# Search for the biaxial strain in the (0001) plane that sets the density of AuPd (R-3m)

At what biaxial strain in the (0001) plane does the density of AuPd (R-3m) reach 15.335 g/cm³, within 0.020 g/cm³? Calculations with r2SCAN in VASP are used to answer this. Calculations are available only at 0, +0.8, +1.6 and +2.4 %.

The first run, at 0 %, gives 15.510 g/cm³. So far the value is too high. The next setting, +0.8 %, is chosen on the side indicated by the fact that stretching a crystal usually lowers its density, and it gives 15.389 g/cm³.

The last step went in the right direction but not far enough, so the next run is at +2.4 %. It gives 15.152 g/cm³. With the target bracketed by the runs at +0.8 % and +2.4 %, the next setting is +1.6 %, which gives 15.270 g/cm³. Between the adjacent settings +0.8 % and +1.6 % the result crosses 15.335 g/cm³, but neither run is within the tolerance. Of the two, +0.8 % comes closest with 15.389 g/cm³. Interpolating linearly, the target would be reached near +1.16 %.